The density of states near the Fermi level of 10 films that contain lanthanum is calculated one by one with PBEsol in VASP until one comes to 0.806 states/eV per atom within 0.010 states/eV per atom. The following values of mean nearest-neighbour distance come from earlier calculations on the candidates.

```
candidate       crystal structure                    film  mean nearest-neighbour distance (Å)
LaYAu2(110)                     –  10 Å, Y at the surface                               2.9691
LaCu2Ge2(100)              I4/mmm                   8.4 Å                               2.5458
LaZnPd2(10-10)           P6_3/mmc                   3.8 Å                               2.5908
La2Bi(100)                 I4/mmm                   6.9 Å                               3.3114
LaYNi4Si4(100)                  –   8 Å, Y at the surface                               2.3746
LaIrP(110)                 I4_1md                   5.8 Å                               2.5014
LaAu(010)                    Cmcm                  22.7 Å                               3.0965
LaPtGe(110)                I4_1md                   7.5 Å                               2.6431
LaPd2Sb2(100)              P4/nmm                   9.3 Å                               2.7145
La2InNi2(100)              P4/mbm                  11.3 Å                               2.6800
```

Within films that contain lanthanum, earlier data link a larger mean nearest-neighbour distance with a higher density of states near the Fermi level in most cases. This guides the choice, and the rule is not applied beyond films that contain lanthanum.

Starting with LaZnPd2(10-10), the calculated density of states near the Fermi level is 0.640 states/eV per atom. Below target, so a larger mean nearest-neighbour distance is needed. LaPd2Sb2(100), at 2.7145 Å, gives 0.540 states/eV per atom. LaPd2Sb2(100) does not follow the rule of thumb, and the mean nearest-neighbour distance evidently is not all that matters. The search goes on. The next candidate, LaYAu2(110), has a larger mean nearest-neighbour distance of 2.9691 Å and gives 0.809 states/eV per atom. This crystal is the one that was looked for. No further candidates are checked.